Which share of Si replaced by Ge brings the formation energy of Ti3Co2NiSi3 (Amm2) to -0.73 eV/atom? We accept anything within 0.01 eV/atom. To find out, we run PBE in Quantum ESPRESSO. There are runs at 0, 33.3, 66.7 and 100 %. Those are the only settings we can use.

The search begins at 0 %, which gives -0.78 eV/atom. At the extreme setting used first, the computed value is too low. The remaining settings lie on a single side, and 33.3 % is taken next. It gives -0.72 eV/atom. This meets the target -0.73 eV/atom within the tolerance. No more runs are needed. Exactly -0.73 eV/atom would lie near 27.8 %. That follows from interpolating between the runs.